Using the biaxial strain in the (001) plane to bring the minimum optical phonon frequency of Sc2AlInN4 (P2/m) to a chosen value

What we set out to find was the biaxial strain in the (001) plane that brought the minimum optical phonon frequency of Sc2AlInN4 (P2/m) to 155.2 cm⁻¹ within 0.5 cm⁻¹, using LDA calculations in VASP. Only the settings -1.5, -1, -0.5 and 0 % are admissible for the calculations.

At 0 %, the starting point, the calculation gave 151.2 cm⁻¹. That first run, at the outermost setting, gave a value that was too low. Nothing lay past it, so we went the other way to -1 %, and the result was 156.8 cm⁻¹. We drew a straight line through the last two points, which hit the target near -0.71 %. We ran at -0.5 %, the closest setting we had, and got 154.2 cm⁻¹. We ran out of settings without a match. The neighbouring settings -1 % and -0.5 % bracketed 155.2 cm⁻¹, yet both results missed the tolerance. Of the two, -0.5 % came closest, at 154.2 cm⁻¹. Drawing a straight line between them put the target at roughly -0.69 %.